This page records a search among 11 crystals of two elements for a volume per atom of 26.7 Å³ (tolerance 0.7 Å³). Each candidate was calculated individually with TPSS as implemented in VASP 6.6.1. The table below lists the mean atomic mass of each candidate, which is already known.

| candidate | mean atomic mass (u) |
|---|---|
| PbS (rock salt) | 120 |
| CuO (zinc blende) | 40 |
| SnTe (CsCl type) | 123 |
| PbSe (rock salt) | 143 |
| GaAs (wurtzite) | 72 |
| TaN (WC type) | 97 |
| PtTe (zinc blende) | 161 |
| PbTe (rock salt) | 167 |
| CdSe (zinc blende) | 96 |
| GaN (wurtzite) | 42 |
| MnPt (P4/mmm) | 125 |

Earlier results for crystals of two elements show that those with a higher mean atomic mass mostly have a larger volume per atom. This tendency guides the choice of the next candidate.

The search begins with GaN, which gives 11.6 Å³. As the result falls short of the target, the search moves to a higher mean atomic mass. The next candidate, SnTe (123 u), yields 28.1 Å³. Linear estimate from the last two points: target at a mean atomic mass of about 116 u. Closest remaining candidate: PbS, at 120 u. Result: 26.9 Å³. Since the value is within the tolerance, this crystal is identified as the one sought, and no further candidates need to be examined.